We now use LAMMPS 22 Jul 2025 and Stillinger-Weber to find out at what biaxial strain in the (110) plane the density of ZnCd6S7 (I-4m2) comes to 4.947 g/cm³, allowing a tolerance of 0.009 g/cm³. Each calculation has to use one of the settings listed here: -3, -2, -1 and 0 %.

Our first calculation is at 0 %. The result is 4.761 g/cm³. With the value currently too low, we can use the fact that stretching a crystal usually lowers its density. This points us to -1 %, which gives 4.820 g/cm³.

Using a linear estimate based on the last two runs, the target should lie at about -3.2 %. We try -3 %, the nearest available setting, which gives 4.945 g/cm³. This lies within the tolerance, so the search is finished after three runs.